A crystal with the target volume per atom among crystals of space group C2/m

To find which of 15 crystals of space group C2/m has a volume per atom of 17.137 Å³ within 0.300 Å³, I calculated the candidates one by one with PBE in the unnamed plane-wave code. Each candidate's mean atomic mass is known in advance, as shown in the table below.

| candidate | mean atomic mass (u) |
|---|---|
| TiTaSi4 | 56.9 |
| Co3RuSi8 | 41.9 |
| ScGaInN3 | 45.3 |
| Fe3Ni4 | 57.5 |
| Hf5N5O2 | 82.9 |
| Na6ZnSn2 | 49.0 |
| ZrHfN2 | 74.4 |
| NaVO2 | 26.5 |
| Fe2Ni2Mo | 65.0 |
| Zr2V2WMo | 94.0 |
| Sc7AlN8 | 28.4 |
| Cd4Co3 | 89.5 |
| Hf2TiNbO8 | 52.1 |
| TiVCr4C4 | 35.5 |
| MnRu3O8 | 40.5 |

For crystals of space group C2/m, earlier calculations show that the volume per atom mostly rises with the mean atomic mass: a higher mean atomic mass usually comes with a larger volume per atom. This guided my choice.

The first candidate is Fe3Ni4, whose volume per atom comes out as 11.300 Å³. To raise the result, I turned to Hf5N5O2, which has a higher mean atomic mass of 82.9 u. Its result is 11.808 Å³. The value is below the target. Moving to a higher mean atomic mass, I calculated Zr2V2WMo, whose mean atomic mass is 94.0 u, and found 17.533 Å³. A straight line through the last two results puts the target at a mean atomic mass of about 93.2 u. Of the remaining candidates, Cd4Co3 comes nearest (89.5 u), and it gives 17.100 Å³. That is within the tolerance of the target, and I stopped the search at this crystal.